## Finding the pressure that gives GeSiC2 (P-6m2) the wanted mean nearest-neighbour distance

Here's the question: at which pressure does the mean nearest-neighbour distance of GeSiC2 (P-6m2) reach 1.8161 Å, to within 0.0009 Å? We answer it with PBE+D3(BJ) calculations in GPAW. Our options for the calculation are 0, 2, 4 and 8 GPa. Any answer has to be one of these.

The first run, at 0 GPa, gives 1.8331 Å. We are too high at this point. The physics helps here: pressure usually brings the atoms closer together. So we move to 2 GPa, and that gives 1.8275 Å. Put a straight line through the last two results and it crosses the target around 6.1 GPa. The closest setting on offer is 8 GPa, which gives 1.8158 Å. That is within the tolerance, so we stop.